**Locating a crystal with a set minimum direct gap among crystals that contain lutetium**

Of 9 crystals that contain lutetium, which reaches a minimum direct gap of 4.61 eV, within 0.10 eV? Calculations with PBEsol in GPAW 26.7.0 answer this, one candidate at a time. Before these calculations, each structure was relaxed with PBE.

The mean atomic mass of each candidate is already known:

```
candidate,mean atomic mass (u)
LuTlO2 (R-3m),102.84
LuYAl2O6 (Pm),41.38
LuB3O6 (C2),30.34
LaLuAl2O6 (P-3m1),46.38
LuAlCdC2 (P-4m2),67.68
LaLuY2O6 (Cm),58.77
La2LuTaO7 (Cmmm),67.79
LuGaO3 (P6_3/mmc),58.54
LuScTa2Se8 (Cm),101.13
```

Among crystals that contain lutetium, those with a higher mean atomic mass have mostly had a smaller minimum direct gap in earlier results, and the search uses this. First candidate: La2LuTaO7. Its minimum direct gap comes out as 2.88 eV. The result lies below the target, so LuYAl2O6 is tried next, as its mean atomic mass is lower (41.38 u). It gives 3.65 eV. The value lies below the target, so LuB3O6 is chosen for its lower mean atomic mass, 30.34 u. It yields 5.24 eV. The three runs ended without a result for 4.61 eV. No untried candidate has a mean atomic mass between 30.34 u and 41.38 u, the range in which the results and the search rule place the wanted crystal. The closest was LuB3O6, with 5.24 eV.